To determine at which share of In replaced by Ga the band gap of AlIn4As3P2 (Cm) comes to 0.804 eV (within 0.030 eV), we performed a series of r2SCAN+D3(BJ) calculations with GPAW 26.7.0. The crystal structures used in these calculations had previously been relaxed at the r2SCAN level. Runs can be carried out only at 0, 25, 50, 75 and 100 %, with no intermediate settings.

Starting at 25 %, we obtain 0.874 eV.

With the value above the target and only one point available, we added a run at 75 %, which yields 1.435 eV.

The value moved away from the target. Going in the opposite direction, to 0 %, gives 0.787 eV.

The result lies close enough to 0.804 eV to fall within the tolerance, and no further runs are needed.

Interpolated between the runs, the setting giving precisely 0.804 eV lies at about 4.9 %.